This search looks among 9 crystals of space group I4/mcm for a mean nearest-neighbour distance of 2.0745 Å within 0.0200 Å. Candidates are taken one by one, and each is calculated with PBEsol in the unnamed plane-wave code.

The table gives the known mean atomic mass of every candidate.

| candidate | mean atomic mass (u) |
|---|---|
| KInTe2 | 102.3 |
| InTlS2 | 95.8 |
| NaInTe2 | 98.3 |
| GaSe | 74.3 |
| LaTiO3 | 47.0 |
| Ti2Ni | 51.5 |
| RbInTe2 | 113.9 |
| Zr2Fe | 79.4 |
| In2Co | 96.2 |

Earlier results for crystals of space group I4/mcm show that those with a higher mean atomic mass mostly have a larger mean nearest-neighbour distance, and we use this to guide the choice. Starting with Ti2Ni, we obtain 2.5057 Å. The result is too high. Going to a lower mean atomic mass leads us to LaTiO3 (mean atomic mass 47.0 u), with a result of 2.0866 Å. This crystal meets the target within the tolerance, and no further candidates need to be checked.